Screening crystals of three elements for a given volume per atom

Among 12 crystals of three elements, we look for a volume per atom of 10.8 Å³, within 0.7 Å³. The volume per atom of each candidate is calculated in turn, with PW91 in VASP. The mean atomic mass of all candidates is known beforehand and is given in the table.

| candidate | structure | mean atomic mass (u) |
|---|---|---|
| CoNi2Sn6 | I4/mmm | 98.73 |
| RbCdCl3 | cubic perovskite | 60.85 |
| InAlN2 | R-3m | 42.45 |
| TaNb3W4 | Cmmm | 149.38 |
| Mg2SeS | P-4m2 | 39.91 |
| MgGeN2 | R-3m | 31.24 |
| HfRuN2 | P-6m2 | 76.89 |
| GeSn4C3 | P-43m | 72.94 |
| MoS2O9 | Cmmm | 25.34 |
| MgSiO3 | R-3 | 20.08 |
| Si3Ge3Pb2 | Cm | 89.57 |
| SnPb2S3 | Immm | 104.88 |

For crystals of three elements, earlier results give a useful rule: the mean atomic mass and the volume per atom mostly rise together, so a higher mean atomic mass points to a larger volume per atom. We let this guide the search. Our first calculation is for MgSiO3, with a result of 9.0 Å³. To bring the result up, we pick a crystal with a higher mean atomic mass, namely MgGeN2 at 31.24 u. The calculation gives 9.7 Å³. From the last two results, a straight line suggests a mean atomic mass of roughly 48.78 u. Among the candidates still open, InAlN2 is closest with 42.45 u. It gives 10.7 Å³. This crystal is the one we were looking for, since its result lies within the tolerance of the target.